### Setting the strain normal to the plane of YN (rock salt) by biaxial strain in the (110) plane

Sought here is the biaxial strain in the (110) plane at which YN (rock salt) attains a strain normal to the plane of 0.63 %, within 0.09 %, as calculated with PBEsol in Quantum ESPRESSO 7.5. For this search, the permitted settings are -1.6, -0.8, +0.8 and +1.6 % and no others.

The search begins at +1.6 %, which gives −0.76 %.

It is known that a crystal that is stretched in a plane usually gets thinner across it. As the current value is too low, the next setting is +0.8 %, and it gives −0.39 %.

A straight line through the last two runs reaches the target at about −1.41 %. The nearest available setting is −1.6 %, which gives 0.84 %.

Since the results at −1.6 % and +0.8 % bracket the target, −0.8 % is tried next and gives 0.41 %.

No setting reaches the target. The results for the neighbouring settings −1.6 % and −0.8 % lie on either side of 0.63 %, but neither is within the tolerance. Closest is −1.6 %, at 0.84 %. A straight line between the two results crosses 0.63 % at about −1.21 %.